For FeNi2Pt (P2/m), the goal is a volume per atom of 11.805 Å³ within 0.004 Å³, and the biaxial strain in the (010) plane that gives it is sought through EAM calculations in LAMMPS. The available settings were limited to 0, +0.75, +1.5 and +2.25 %.

Starting at 0 %, the calculation gives 11.734 Å³.

It is known that stretching a crystal usually gives it more volume. With the current value too low, this points to +0.75 %, and the result there is 11.772 Å³.

A straight line through the last two runs reaches the target at about +1.40 %. The nearest available setting is +1.5 %, which gives 11.803 Å³.

Here the target of 11.805 Å³ is met within the tolerance, after three runs in total.